The search concerns 13 crystals of four elements. The aim is to find one with an effective electron mass of 0.247 mₑ ± 0.030 mₑ, calculating the candidates one at a time with PBE in GPAW 26.7.0. The crystal structures were relaxed beforehand with PBEsol. For each candidate, the minimum direct gap is already available from previous calculations.

```json
[
  {"candidate": "ZnCdSeS (Pmm2)", "minimum direct gap (eV)": 1.019},
  {"candidate": "VPb2BiO6 (Amm2)", "minimum direct gap (eV)": 1.222},
  {"candidate": "Sr2GaSbO6 (Fm-3m)", "minimum direct gap (eV)": 1.116},
  {"candidate": "ZrTiGe2O6 (Fm-3m)", "minimum direct gap (eV)": 1.727},
  {"candidate": "Al3GaSb2As2 (Pmm2)", "minimum direct gap (eV)": 0.551},
  {"candidate": "HfGeSn2O8 (Pmmm)", "minimum direct gap (eV)": 1.078},
  {"candidate": "KYCd2Cl8 (Cm)", "minimum direct gap (eV)": 3.261},
  {"candidate": "Mg2SiGeN4 (P2_1)", "minimum direct gap (eV)": 3.674},
  {"candidate": "Zn2CdHgS4 (P3m1)", "minimum direct gap (eV)": 0.818},
  {"candidate": "ScTaSi2O8 (I-4m2)", "minimum direct gap (eV)": 3.979},
  {"candidate": "Y3AlGa2N6 (Cm)", "minimum direct gap (eV)": 1.994},
  {"candidate": "LaYH6O6 (P-6)", "minimum direct gap (eV)": 3.928},
  {"candidate": "Lu2AlGaO6 (C2/m)", "minimum direct gap (eV)": 3.719}
]
```

Among crystals of four elements, a larger minimum direct gap has mostly gone with a larger effective electron mass in earlier results. The choice of candidates follows this.

For the first candidate, KYCd2Cl8, the calculated effective electron mass is 0.542 mₑ. A value above the target calls for a smaller minimum direct gap. The choice is Y3AlGa2N6, whose minimum direct gap is 1.994 eV, and its result is 0.252 mₑ. This crystal fulfils the condition. The search ends after two runs.